For MnCo2Pd2 (R3m), the biaxial strain in the (0001) plane giving an in-plane stress of -3.74 GPa within 0.60 GPa is sought through PET-OMat-S calculations in UPET. Runs are available at -2.4, -1.2, +1.2 and +2.4 % and at no intermediate values.

Initially, at +2.4 %, the value is 5.72 GPa. Because more stretching needs more tensile stress, a result that is too high points to -1.2 % as the next setting. This run gives -3.46 GPa. This lies within the tolerance of the target, so the search ends after two runs.